## Locating a target volume per atom within crystals that contain aluminium

Objective: identify which of 12 crystals that contain aluminium has a volume per atom of 15.3 Å³, within 0.5 Å³. The volume per atom is calculated for one candidate at a time with PBEsol in the unnamed plane-wave code.

The mean atomic mass of each candidate is already known and is listed below.

| candidate | structure | mean atomic mass (u) |
|---|---|---|
| MnAl2Ir | P4/mmm | 75.3 |
| Zn2AlAgS3O | Cm | 47.2 |
| Al2W2S5O3 | Imm2 | 52.5 |
| Al2Sn | antifluorite | 57.6 |
| AlGa4InSb6 | R3 | 95.9 |
| LaAl | CsCl type | 82.9 |
| Al3Ga2InAs5P | Cm | 61.7 |
| Al4GaN5 | R3m | 24.8 |
| Zn2AlAgSe3S | Cm | 66.8 |
| AlTlCu2SeS3 | P1 | 66.7 |
| Al2W | P6_222 | 79.3 |
| Al6Ag2As3PTe4 | Fmm2 | 71.5 |

Earlier results for crystals that contain aluminium show that those with a higher mean atomic mass mostly have a larger volume per atom. This guides the choice of candidates.

The search begins with AlTlCu2SeS3, which gives 20.6 Å³. Above target. Selecting a lower mean atomic mass: Al2W2S5O3, mean atomic mass 52.5 u, result 14.9 Å³. This crystal meets the criterion, which concludes the search.